Maximum zone-centre phonon frequency without LO shift among crystals that contain silver

We look for a maximum zone-centre phonon frequency without LO shift of 303 cm⁻¹, within 5 cm⁻¹, among 11 crystals that contain silver. Each candidate gets its own PET-OMat-S calculation in UPET.

The following table gives the mean atomic mass, known in advance, for all candidates:

```
candidate   structure  mean atomic mass (u)
CoAgGe2        Pmn2_1                 78.02
Ag3Rh           P-6m2                106.63
Zr2Ag          I4/mmm                 96.77
Ti2AlAg        I4/mmm                 57.65
CoAg           P4/nmm                 83.40
Zr2CuAgSi4      P-4m2                 58.28
Co2NiAg          P4mm                 71.11
AgSn3           P-6m2                116.00
AlCuAgPt         Pmmm                 98.37
CoCu2Ag         P-6m2                 73.47
Ta2AgSb3        P-4m2                139.17
```

Earlier work on crystals that contain silver links mean atomic mass to maximum zone-centre phonon frequency without LO shift. A higher mean atomic mass mostly comes with a lower maximum zone-centre phonon frequency without LO shift. The choice of candidates follows this. For the first candidate, AgSn3, the maximum zone-centre phonon frequency without LO shift is 133 cm⁻¹. Below target. We move to a lower mean atomic mass and calculate Ti2AlAg, at 57.65 u. This gives 302 cm⁻¹. The result matches the target within the tolerance. The search ends with this crystal after two runs.